### Crystals that contain zirconium: selection by longitudinal speed of sound

This entry seeks a crystal with a longitudinal speed of sound of 5.99 km/s, within 0.08 km/s, among 11 crystals that contain zirconium. Each candidate is calculated in turn with SevenNet-0+D3(BJ), using SevenNet. Earlier calculations give the mean nearest-neighbour distance of every candidate, as set out in the following table.

| candidate | mean nearest-neighbour distance (Å) |
|---|---|
| Y4Zr3HfO14 (R-3m) | 2.14 |
| Ba4Zr2HfPbO12 (I4/mmm) | 2.28 |
| SrZr2PbO6 (Cmmm) | 2.22 |
| LaY3Zr4O14 (R-3m) | 2.15 |
| ZrGeO4 (Cmmm) | 1.94 |
| BaSrZrTiO6 (F-43m) | 2.17 |
| Zr2HfSiO8 (Immm) | 1.92 |
| ZrHf3Se8 (P-42m) | 2.69 |
| LaYZr2O7 (Imma) | 2.16 |
| ZrSi5N8 (F-43m) | 1.86 |
| Zr2SiSnO8 (Cmm2) | 1.93 |

The choice is guided by earlier results for crystals that contain zirconium, in which a larger mean nearest-neighbour distance is mostly accompanied by a lower longitudinal speed of sound.

Y4Zr3HfO14 is taken first. Its longitudinal speed of sound is 6.93 km/s. The value lies above the target, so Ba4Zr2HfPbO12, whose mean nearest-neighbour distance of 2.28 Å is larger, is calculated next, giving 5.97 km/s. The result falls within the tolerance of the target, so this is the crystal being sought.